Which crystal has a density of 6.59 g/cm³, within 0.10 g/cm³? There are 9 crystals of four elements to choose from. We calculate the density for one at a time, with r2SCAN+D3(BJ) in VASP 6.6.1.

Each candidate comes with a known mean atomic mass, shown in the table.

| candidate | mean atomic mass (u) |
|---|---|
| Pt2TeSeS2 (P3m1) | 110.1 |
| HfPtTe2Se2 (P2/m) | 131.1 |
| GaBSbN (P-6m2) | 54.1 |
| Zr2HfTaSe8 (P2/m) | 97.8 |
| Bi3SbTe3Se3 (Cm) | 136.8 |
| LiGeBS4 (I-4) | 31.2 |
| ScNbTe2Se2 (P-6m2) | 91.8 |
| VWMoS6 (Cm) | 58.1 |
| MgAlInO4 (R3m) | 32.9 |

For crystals of four elements, earlier results link the two properties: a higher mean atomic mass mostly comes with a higher density. This tells us which candidate to try.

For LiGeBS4, the first candidate, we get 2.77 g/cm³.

The result lies below the target. So we turn to Pt2TeSeS2, which has a higher mean atomic mass of 110.1 u. Its value is 8.85 g/cm³.

Draw a straight line through the last two points. It meets the target near a mean atomic mass of 80.8 u. The closest remaining candidate is ScNbTe2Se2 (91.8 u). The result is 5.89 g/cm³.

The last two results define a straight line. On it, the target falls at a mean atomic mass of about 96.1 u. Zr2HfTaSe8 comes closest, with 97.8 u, and gives 6.65 g/cm³.

So this is the crystal we wanted. The search took four runs.